Using HSE06 in VASP 6.6.1, candidates from 12 crystals that contain zinc are calculated one after another until one has a band gap of 0.55 eV, within 0.10 eV. The geometries come from an earlier relaxation with r2SCAN. Each candidate's mean atomic mass is known beforehand, as listed below.

| candidate | structure | mean atomic mass (u) |
|---|---|---|
| ZnP2 | Pna2_1 | 42.4 |
| Zn5HgSe2S4 | P3m1 | 67.8 |
| MgZn3W4N8 | C2/m | 66.7 |
| Zn3Sn2O5 | Imm2 | 51.4 |
| MgZnSn2As4 | Aem2 | 78.3 |
| Zn4Se3S | P4/mmm | 66.3 |
| ZnAgAuGeTe4 | I-4 | 119.2 |
| CaZn3O4 | R-3m | 37.5 |
| ZnWSe4 | Pnc2 | 94.2 |
| Zn3Cd2TeS4 | R3m | 67.7 |
| MgZnCdO3 | P2_1/m | 41.7 |
| ZnSiP2 | P-4m2 | 38.9 |

The choice is guided by earlier results for crystals that contain zinc: where the mean atomic mass is higher, the band gap is mostly smaller.

First: MgZn3W4N8, with a band gap of 1.08 eV. Too high. Next comes MgZnSn2As4, with a higher mean atomic mass of 78.3 u, giving 0.57 eV. This is the crystal the search was for, and no further candidate is checked.